I tried to determine the biaxial strain in the (111) plane at which Mg3ZnTe4 (P-43m) reaches a volume per atom of 32.8 Å³, allowing a deviation of 0.1 Å³. All runs were done with PBE in VASP. The settings available to me were -2, -1, 0, +1 and +2 %, and no others.

For a starting point I chose 0 %. This gave 33.2 Å³. Because stretching a crystal usually gives it more volume, and my value was too high, I tried -2 % next and obtained 32.4 Å³. A straight line through the last two runs reaches the target at about -1.0 %. The nearest setting I could use was -1 %, and it gave 32.8 Å³. The result is within the tolerance, which ended the search after three runs.

For reference, the table gives each of these runs in the sequence I ran them.

| strain (%) | volume per atom (Å³) |
|---|---|
| 0 | 33.2 |
| -2 | 32.4 |
| -1 | 32.8 |